Looking through crystals that contain arsenic for a target mean nearest-neighbour distance

Using PBEsol in VASP, we search 9 crystals that contain arsenic for one with a mean nearest-neighbour distance of 2.370 Å, allowing a deviation of 0.020 Å. Candidates are calculated one at a time. Here are the candidates with their mean atomic mass, which is known in advance.

```
candidate      structure  mean atomic mass (u)
MnPtAs      half-Heusler                 108.3
Al2Ga2As3N            Pm                  54.0
NiAs3               Im-3                  70.9
SrHg2As2          I4/mmm                 127.7
AlGa2Sb2As          F222                  80.8
MoAs           NiAs type                  85.4
In3As2P             Imm2                  87.5
La2AsO2           I4/mmm                  76.9
Al5InAs4N2          Pmm2                  48.1
```

In earlier results for crystals that contain arsenic, the mean atomic mass and the mean nearest-neighbour distance mostly rise together, so a higher mean atomic mass points to a larger mean nearest-neighbour distance. This guides the choice. The search starts with MoAs, which gives 2.540 Å. Too high. The next choice is NiAs3, with a lower mean atomic mass of 70.9 u, and it yields 2.364 Å. With a result this close to 2.370 Å, this crystal is the answer, found after two runs.